We seek the biaxial strain in the (100) plane at which BaSrF4 (P4/mmm) attains a volume per atom of 18.63 Å³, within 0.04 Å³, using PBE calculations in VASP. Calculations are, however, available only at -1, 0, +1 and +2 %, so the answer must be drawn from these settings alone.

Starting at 0 %, one obtains 18.50 Å³.

Because stretching a crystal usually gives it more volume, a value that is too low indicates which side of the range to explore. The next run, at +1 %, yields 18.71 Å³.

Although the target of 18.63 Å³ is bracketed by the results for 0 % and +1 %, two neighbouring settings, it is not matched within the tolerance by either. The best available is +1 %, at 18.71 Å³. A linear estimate places the target at about +0.6 %.